At what biaxial strain in the (001) plane is the in-plane stress of ReTcB4 (C2/m) equal to −5.855 GPa, within 1.000 GPa? We settle this with PBEsol calculations in VASP 6.6.1. In this set of calculations, runs are possible at -1.5, -0.75, +0.75 and +1.5 % and nowhere in between.

The first run, at −1.5 %, gives −13.342 GPa.
We are too low at the moment. Recall that more stretching needs more tensile stress. Following that, we try −0.75 % next, which gives −6.481 GPa.
That is within the tolerance, so the search ends here after two runs.